Which of 10 crystals of space group P-6m2 that contain nitrogen has a mean nearest-neighbour distance of 2.27 Å, within 0.01 Å? We calculate the mean nearest-neighbour distance one candidate at a time with optB88-vdW in VASP. Each candidate's mean atomic mass is available beforehand:

| candidate | mean atomic mass (u) |
|---|---|
| Al2B2SbN3 | 29.92 |
| TaNbN2 | 75.47 |
| ZrHf3N4 | 85.34 |
| B2PN | 16.65 |
| BSbN2 | 40.15 |
| TiNbN2 | 42.20 |
| VMoN2 | 43.73 |
| Ti2CN | 30.44 |
| GaB5Sb3N3 | 44.26 |
| NbMoN2 | 54.22 |

Earlier results show that crystals of space group P-6m2 that contain nitrogen with a higher mean atomic mass mostly have a larger mean nearest-neighbour distance. The selection follows this trend.

1. We start with TiNbN2, whose mean nearest-neighbour distance comes out as 2.19 Å.
2. Since the value lies below the target, we turn to NbMoN2, whose mean atomic mass is higher at 54.22 u. It gives 2.21 Å.
3. This is too low, so a crystal with a higher mean atomic mass follows: TaNbN2 (75.47 u), giving 2.24 Å.
4. Too low. A higher mean atomic mass is needed, so ZrHf3N4 (mean atomic mass 85.34 u) is calculated, giving 2.27 Å.

The search stops here: this is the crystal sought.